### The biaxial strain in the (100) plane at which InAu7O4 (C2/m) reaches a target band gap

The aim is to find the biaxial strain in the (100) plane at which the band gap of InAu7O4 (C2/m) reaches 0.550 eV, to within 0.010 eV. The band gap is calculated with PW91 in SIESTA. All crystal structures were relaxed beforehand with PBE. Calculations are available only at the following settings: -2, -1, 0, +1 and +2 %.

The first run, at 0 %, gives 0.475 eV. Too low so far. To find out which way to move, a second run is made at −2 %, and it yields 0.309 eV. A linear estimate from the last two runs puts the target at about +0.9 %. The closest setting available is +1 %, and it gives 0.531 eV. Continuing in the same direction, the next run is made at +2 %, and gives 0.582 eV. The search ends without a suitable setting. The target of 0.550 eV lies between the results for the adjacent settings +1 % and +2 %, yet both fall outside the tolerance. The closer of the two is +1 %, with 0.531 eV. A straight line between them reaches the target at roughly +1.4 %.

For reference, the runs described above are tabulated here in the order in which they were performed.

```
strain (%)	band gap (eV)
0	0.475
-2	0.309
1	0.531
2	0.582
```